### Identification of a crystal of prescribed Debye temperature among crystals that contain zinc

A Debye temperature of 388.0 K, within 7.0 K, was sought among 10 crystals that contain zinc by calculating one candidate at a time with SevenNet-0 in SevenNet 0.13.0.

Each candidate's mean atomic mass, known beforehand, is shown below.

```
candidate	mean atomic mass (u)
Ca3ZnS4 (Pm-3m)	39.2
MnZn (CsCl type)	60.2
MgZn3Cd2O6 (P31m)	45.1
MgZnCdO3 (P3m1)	41.7
MgZnSe2 (P4/mmm)	61.9
Zn2Al2O5 (P6_3/mmc)	29.4
MgZnO2 (P3m1)	30.4
Zn2In2O5 (P6_3/mmc)	48.9
MgZn2CdS4 (Cm)	49.5
K2ZnH4 (I4/mmm)	21.1
```

Earlier results for crystals that contain zinc show that those with a higher mean atomic mass mostly have a lower Debye temperature. This relation was used to guide the choice of candidates.

A value of 238.5 K was obtained for the first candidate, MnZn.

Too low a result led to the choice of a crystal with a lower mean atomic mass, namely Ca3ZnS4 (39.2 u), which yielded 388.4 K.

The search was accordingly concluded, this crystal being the one that was looked for.